For SnSiO4 (Cmmm), we seek the biaxial strain in the (010) plane at which the minimum direct gap comes to 0.97 eV within 0.04 eV, using PW91 calculations in SIESTA. Calculations are available only at -1.5, -0.75, 0, +0.75 and +1.5 %, so the answer must be chosen from these settings.

The first run, at 0 %, gives 1.32 eV. The value is too high so far, and the direction of change is not yet known, so −1.5 % is tried next. The result is 1.68 eV. The last two points, joined by a straight line, meet the target at roughly +1.46 %. The closest available setting is +1.5 %, with a result of 0.97 eV. The result is within the tolerance, which ends the search after three runs.

The table that follows gives each run in turn, from first to last.

| strain (%) | minimum direct gap (eV) |
|---|---|
| 0 | 1.32 |
| −1.5 | 1.68 |
| 1.5 | 0.97 |